At which biaxial strain in the (0001) plane does the minimum optical phonon frequency of PtS2 (CdI2 type) reach 296.78 cm⁻¹, within 0.60 cm⁻¹? Calculations with PBE+D3(BJ) in the unnamed code are used to find out. For this, the options are -1.6, -0.8, 0, +0.8 and +1.6 %, with nothing outside that list.

The first run, at 0 %, gives 292.52 cm⁻¹. That is below the target, and a single run does not show which way to move, so a second run is made at +1.6 %. It gives 286.03 cm⁻¹. Using a straight line through the two latest runs, the estimate is about -1.05 %. The nearest setting available is -0.8 %. Result: 296.71 cm⁻¹. This result is within tolerance, and the search is done.